The question is which share of P replaced by Sb gives ZnGeP2 (I-42d) a Young's modulus of 78.35 GPa, allowing a deviation of 3.00 GPa. I answer it with the unnamed code, at the r2SCAN level. Calculations can be done at 0, 25, 50, 75 and 100 % and at no other settings.

Beginning with 25 %, I get 117.26 GPa. This lies too high, but from one point I cannot tell which way the setting should move. A second run at 50 % gives 99.54 GPa.

Drawing a straight line through the two latest results, I expect the target at roughly 80 %. The nearest setting I can use is 75 %. It gives 89.78 GPa. That moved toward the target without reaching it. I continue in the same direction to 100 % and get 79.92 GPa. This result lies close enough to 78.35 GPa, and the search ends after four runs.